The goal is a minimum direct gap of 1.69 eV for SnS2 (P6_3mc), within 0.02 eV. We look for the number of layers that gives it. The runs use PBE+D3(BJ) in GPAW 26.7.0. The catch is that runs exist for 1, 2, 3 and 4 layers and for nothing in between.

The first run is at 1 layer. It gives 1.85 eV. With the extreme setting yielding an excessive value in the first run, the remaining candidates all lie on a single side. The subsequent calculation at 3 layers returns 1.60 eV.

The target lies between the results at 1 layer and 3 layers. So we try 2 layers, which is in between. It gives 1.69 eV. This is close enough to 1.69 eV. We are done, after three runs.